### Screening crystals of three elements for a target band gap

Goal: find one of 8 crystals of three elements with a band gap of 0.88 eV, within 0.05 eV. Candidates are calculated one by one with PBE in CP2K.

The following table gives the known formation energy of the candidates. All values are from earlier calculations.

| candidate | structure | formation energy (eV/atom) |
|---|---|---|
| Mg3Zn2O5 | Immm | -2.12 |
| LiOsO3 | R-3c | -1.39 |
| SnIBr | P4/nmm | -0.64 |
| Li4PCl | R-3m | -1.00 |
| Cd2SiO4 | Pbam | -1.61 |
| Hf2Ni2Sn | P4/mbm | -0.59 |
| PdPtGe | Pm | -0.40 |
| HfTi6C7 | R-3m | -0.92 |

For crystals of three elements, earlier results link the two properties. Those with a higher formation energy mostly have a smaller band gap. The next candidate is chosen on this basis. The first candidate is HfTi6C7. Its band gap comes out as 0.00 eV. Too low. We pick a candidate with a lower formation energy, Cd2SiO4 (-1.61 eV/atom). The result is 0.91 eV. This crystal meets the target of 0.88 eV. The search ends here.